# Dependence of the transverse strain of Ga (Cmce) on strain along [100] under uniaxial stress

Calculations with PBEsol in the unnamed code are used to identify the strain along [100] under uniaxial stress that brings the transverse strain of Ga (Cmce) to 0.17 %, within 0.03 %. The set of permitted settings comprises -1, -0.5, +0.5 and +1 % and nothing beyond these.

The starting point is +1 %, which gives -0.27 %.

It is known that a crystal that is stretched in one direction usually shrinks across it. As the value at this stage is too low, the search proceeds to -0.5 %, which gives 0.17 %.

This value lies within the tolerance, and the search concludes.